The aim is to set the strain along [1-100] under uniaxial stress so that Sb2Te3 (R-3m) reaches a transverse strain of 0.30 %, to within 0.05 %. Calculations with LDA in CP2K 2026.2 are used for this. Bear in mind that the runs are limited to -1.6, -0.8, +0.8 and +1.6 %.

Run one, at +1.6 %, returns −0.52 %. The result so far is too low. Physics gives a guide here: a crystal that is stretched in one direction usually shrinks across it. Following it, we choose −0.8 % and obtain 0.28 %. That is close enough to 0.30 %. The search stops after two runs.